**Matching a target minimum direct gap of SiGe (zinc blende) through adjustment of the thickness of a hydrogen-capped film with (110) faces**

Calculations with PW91+SOC in GPAW are used to find the thickness of a hydrogen-capped film with (110) faces at which the minimum direct gap of SiGe (zinc blende) matches 1.54 eV, with a tolerance of 0.03 eV. The calculations were performed on crystal structures that had first been relaxed with PBEsol. Runs were possible at 5.9, 7.9, 9.8 and 11.8 Å only, and the discussion below is confined to these settings.

Beginning at 7.9 Å, the first run returns 1.24 eV. This value is below the target, and a single run does not reveal in which direction the setting should change. A second calculation is therefore made at 5.9 Å, giving 1.53 eV. This is sufficiently close to the target value of 1.54 eV, and the search ends here.